Using PBE in SIESTA, we calculate the formation energy of 10 crystals that contain phosphorus one at a time until one reaches −0.351 eV/atom, within 0.070 eV/atom.

Each candidate has already had its volume per atom calculated, and these earlier results are summarised below.

```
candidate   structure  volume per atom (Å³)
Mg2InPO2       I4/mmm                 15.24
Y2AsPO8         I-4m2                 12.95
Ga2PN            P3m1                 16.43
MgHfP2           R-3m                 18.96
HfMoP2          P-3m1                 16.20
Al5GaAs3P3         Cm                 22.46
NaYZn6P5         I4mm                 18.73
LiMnPO4          Pnma                 11.03
AlP         rock salt                 16.47
ScP2           P6/mmm                 16.87
```

Since earlier results for crystals that contain phosphorus show that a larger volume per atom mostly comes with a higher formation energy, we choose the next candidate with this in mind.

HfMoP2 is calculated first, and its formation energy is −0.857 eV/atom.

Since the result is below the target, we turn to a crystal with a larger volume per atom, namely NaYZn6P5 (18.73 Å³). It gives −0.312 eV/atom.

This is the crystal we were looking for, so the search ends here after two runs.